Tuning the density of ScInN2 (P4/mmm) by share of In replaced by Ga

For ScInN2 (P4/mmm), the share of In replaced by Ga that gives a density of 6.32 g/cm³, within 0.04 g/cm³, is sought with PBE calculations in the unnamed code. Runs can be made at 0, 33.3, 66.7 and 100 % and at no other settings.

A first calculation at 66.7 % yields 5.80 g/cm³. This is below the target. To find the direction, a second run follows at 100 %, giving 5.50 g/cm³. On a straight line through the last two points, the target lies at about 9 %. A run at the nearest setting, 0 %, gives 6.33 g/cm³. That is close enough to 6.32 g/cm³, within tolerance, so no further run is made.